Screening films that contain sodium by band gap

To find which of 8 films that contain sodium reaches a band gap of 2.964 eV (within 0.200 eV), I ran PBE in VASP on one candidate after another. Here is the mean nearest-neighbour distance for each candidate, taken from earlier calculations:

| candidate | crystal structure | film | mean nearest-neighbour distance (Å) |
|---|---|---|---|
| NaLiCl2(110) | – | 8 Å, Li at the surface | 2.53 |
| CsNa2BO3(100) | Pmmn | 11.7 Å | 1.88 |
| NaLuO2(001) | I4_1/amd | 10.1 Å | 2.21 |
| Na2La2Sb2O(100) | Imm2 | 4.7 Å | 2.66 |
| NaBi(110) | P4/mmm | 7.3 Å | 3.41 |
| NaLi2Bi3(110) | – | 7 Å, Li at the surface | 3.36 |
| NaAg4Br5(100) | C2/m | 17.9 Å | 2.79 |
| NaInF4(11-20) | R-3m | 7.8 Å | 2.14 |

Among films that contain sodium, a larger mean nearest-neighbour distance has mostly gone with a smaller band gap in earlier results. I relied on that when picking candidates. The first candidate is Na2La2Sb2O(100), and its band gap comes out as 1.058 eV. The value is too low, so NaInF4(11-20) is tried next for its smaller mean nearest-neighbour distance of 2.14 Å. It gives 4.093 eV. Linearly, the last two results point to a mean nearest-neighbour distance of about 2.33 Å. The nearest remaining crystal is NaLuO2(001) with 2.21 Å. It comes out at 2.872 eV. That matches 2.964 eV, so this is the crystal I was after, found in three runs.